This search varies the biaxial strain in the (110) plane for K (bcc) until its electron mean free path at 300 K comes within 0.20 nm of 40.97 nm. Each run uses PBEsol in the unnamed plane-wave code. Runs are possible only at -2.4, -1.6, -0.8 and 0 %.

A run at 0 % opens the search with 37.58 nm. The first run sits at an end of the available range, and its value is too low. This leaves settings on one side only. The next run uses -1.6 % and gives 40.84 nm. With this result inside the tolerance, the search ends. It takes two runs in all.